## TaNb3O8 (C222): volume per atom against biaxial strain in the (100) plane

At which biaxial strain in the (100) plane does the volume per atom of TaNb3O8 (C222) reach 11.95 Å³, to within 0.03 Å³? Calculations with r2SCAN in VASP 6.6.1 answer this. The available settings are -2, -1, 0, +1 and +2 %, and no others.

Starting at −1 %, the value comes out at 11.81 Å³. So far the result is too low. It is known that stretching a crystal usually gives it more volume. The search therefore moves to 0 %, which gives 11.96 Å³. This is close enough, and the search ends.